The aim here is to find the share of Ag replaced by Na at which the volume per atom of AgF (rock salt) reaches 14.497 Å³, within 0.100 Å³. The calculations use PBEsol in VASP 6.6.1. The settings available for the runs were 0, 25, 50, 75 and 100 %, and no others.

The first run, at 25 %, gives 14.277 Å³. The value is below the target. With only one run we cannot tell which direction helps, so we try 75 % as well, which gives 13.309 Å³. Wrong direction, so we switch to 0 % on the other side and get 14.519 Å³. That is close enough to the target of 14.497 Å³, and the search stops after three runs.

For reference, every run from this section is collected in the following table, in the order it was carried out.

```
share replaced (%),volume per atom (Å³)
25,14.277
75,13.309
0,14.519
```